Which of the crystals of four elements has the wanted effective hole mass

Question: which of the 12 crystals of four elements reaches an effective hole mass of 1.606 mₑ, within 0.100 mₑ? It is answered by calculating one candidate at a time with LDA in SIESTA. The crystal structures were relaxed beforehand with another method, PBEsol. From earlier calculations, the candidates have the band gaps shown in the table.

```
candidate	structure	band gap (eV)
Li2BiSbO6	R3	1.6
HfSiGe2O8	Pmmm	1.3
Na6AsPO8	P23	3.2
NaLiAs2Se4	Cm	0.5
HfGe2SnO8	P2/m	1.1
TaCu3SeS3	R3m	1.8
InBiC3N6	R3c	2.5
Al2InAs2P	I-4m2	1.2
AlGaInAs3	Imm2	0.4
SiGeSn2O8	Cmmm	1.2
Hf2GeSnO8	Immm	1.8
Ti2GePbO6	P4/mmm	1.8
```

For crystals of four elements, earlier results suggest that a larger band gap mostly comes with a larger effective hole mass. The candidates are picked with this in mind. First comes Al2InAs2P. Its effective hole mass is 0.196 mₑ. The result lies below the target, so Hf2GeSnO8, whose band gap is larger at 1.8 eV, is tried. It gives 1.654 mₑ. Here the crystal meets the target of 1.606 mₑ, and no further candidates need checking.